Here we search for one setting. What share of Sn replaced by Pb brings the band gap of Sn2SeS (single layer) to 1.54 eV? We accept any result within 0.02 eV. The runs use VASP 6.6.1 with HSE06. Keep in mind where the structures come from. They were relaxed earlier with PBEsol. The answer must come from the settings we can actually run. Those are 0, 25, 50, 75 and 100 %, and only those.

First try: 75 %. This gives 1.95 eV.

That is too high. One run does not tell us which way to go. So we make a second run, at 50 %. It gives 1.70 eV.

Fit a straight line to the last two points. The target falls at roughly 34 %. So we run at 25 %, the nearest setting. We get 1.69 eV.

The last step went the right way, but not far enough. So we go further, to 0 %. It gives 1.54 eV.

This is close enough to the target of 1.54 eV. We stop here.